**Drude plasma energy of LaC2 (I4/mmm) as a function of strain along [110] under uniaxial stress**

For LaC2 (I4/mmm), the question is which strain along [110] under uniaxial stress gives a Drude plasma energy of 5.92 eV within 0.01 eV. Each run is an r2SCAN calculation in the unnamed code. Before these calculations, all structures had been relaxed with PBEsol. The entries for this crystal cover -1, 0, +1 and +2 % and no other settings.

Starting at +2 %, the run gives 5.83 eV. Because the first run, at the end of the range, gave too low a value, all remaining candidates lie on one side. The next is +1 %, with a result of 5.88 eV. A linear estimate through the last two points gives about +0.2 %, so the next run is at 0 %. It yields 5.92 eV. With this run the target of 5.92 eV is reached within the tolerance, after three runs in all.